Which pressure gives SrZrTi2O6 (P4/mmm) the lattice parameter c we want?

The task is to find the pressure at which SrZrTi2O6 (P4/mmm) has a lattice parameter c of 7.56 Å, within 0.01 Å, using PBE calculations in VASP. Not every setting is open to calculation. Runs can be carried out at 0, 4, 8, 12 and 16 GPa only.

The search opens at 0 GPa, with a result of 7.73 Å. It is well established that pressure usually shortens the lattice parameters. Given that the current value is too high, 8 GPa is the natural next choice, and it yields 7.64 Å. A straight line through the last two runs reaches the target at about 15.1 GPa. The nearest available setting is 16 GPa, which gives 7.56 Å. That meets the target within the tolerance, so no further runs are needed.